Which of 13 films with (010) faces has an ionisation energy of 7.272 eV, within 0.100 eV? The ionisation energy was calculated with HSE06@PBE in GPAW, one candidate at a time. Structures were relaxed with LDA first, and the properties were then calculated on those fixed structures with a different method. The band gap of each candidate is known from earlier calculations and listed below.

```json
[
  {"candidate": "Ga2InAs3(010)", "crystal structure": "Imm2", "film": "18.3 Å", "band gap (eV)": 1.234},
  {"candidate": "GeSnS2(010)", "crystal structure": "Cm", "film": "5.8 Å", "band gap (eV)": 0.526},
  {"candidate": "Al2In2As3P(010)", "crystal structure": "Cm", "film": "4.1 Å", "band gap (eV)": 2.443},
  {"candidate": "SiO2(010)", "crystal structure": "Cc", "film": "4.3 Å", "band gap (eV)": 7.413},
  {"candidate": "ZnHg2Te2S(010)", "crystal structure": "–", "film": "13 Å, S at the surface", "band gap (eV)": 0.918},
  {"candidate": "Ga3AlN4(010)", "crystal structure": "Cm", "film": "7.9 Å", "band gap (eV)": 3.341},
  {"candidate": "MgZn2S3(010)", "crystal structure": "Cm", "film": "5.7 Å", "band gap (eV)": 3.811},
  {"candidate": "SiGeSnN4(010)", "crystal structure": "P2_1/m", "film": "6.2 Å", "band gap (eV)": 1.806},
  {"candidate": "ZnHg2Te2Se(010)", "crystal structure": "–", "film": "13 Å, Se at the surface", "band gap (eV)": 1.129},
  {"candidate": "ZrO2(010)", "crystal structure": "P2_1/c", "film": "10.4 Å", "band gap (eV)": 3.412},
  {"candidate": "Ga3AlAs4(010)", "crystal structure": "Cm", "film": "9.9 Å", "band gap (eV)": 1.914},
  {"candidate": "HfSnS3(010)", "crystal structure": "Pnma", "film": "5.5 Å", "band gap (eV)": 2.458},
  {"candidate": "ZnHg2Te3(010)", "crystal structure": "–", "film": "13 Å, Te at the surface", "band gap (eV)": 1.417}
]
```

For films with (010) faces, previous calculations suggest a simple rule: where the band gap is larger, the ionisation energy is mostly higher. The next candidate is picked accordingly. Starting with ZnHg2Te2Se(010), the calculated ionisation energy is 5.359 eV. That is too low, so a crystal with a larger band gap comes next: MgZn2S3(010), with a band gap of 3.811 eV. It gives 6.566 eV. Too low, so we looked for a larger band gap. The choice is SiO2(010), whose band gap is 7.413 eV, and the result is 9.685 eV. Result: none. Judging by the results so far and the search rule, the band gap of the wanted crystal should be between 3.811 eV and 7.413 eV. No candidate left to try has a band gap in that range. The best result, 6.566 eV, belongs to MgZn2S3(010).